Search over biaxial strain in the (001) plane for a target band gap in RbAlO2 (Pna2_1)

We looked for the biaxial strain in the (001) plane at which RbAlO2 (Pna2_1) has a band gap of 3.87 eV, to within 0.01 eV, using PBE in Quantum ESPRESSO. The possible settings were -3, -2, -1 and 0 %, and runs were restricted to these.

We started at 0 %, which gave 3.76 eV.

After the first run at the end of the range gave too low a value, the only settings left were on one side of it. We ran -1 % next. The result was 3.79 eV.

From a linear estimate through the last two runs, the target lay at about -3.7 %. We ran the nearest available setting, -3 %, and got 3.97 eV.

A straight line through the last two runs reached the target at about -1.9 %. The nearest available setting was -2 %, which gave 3.87 eV.

This was close enough to 3.87 eV, which ended the search after four runs.